We want the pressure that brings the lattice parameter c of Al4GeC2 (R3m) to 32.9127 Å, with a tolerance of 0.0400 Å. To find it, we run calculations with LDA in CP2K 2026.2 at several settings. The available settings are limited to 0, 2, 4 and 8 GPa.

Our first try is at 0 GPa, and it comes out at 33.1879 Å. The current value is too high, and pressure usually shortens the lattice parameters. Both together point to 2 GPa as the next setting. Running it gives 32.9335 Å. This is within the tolerance, so the search ends here.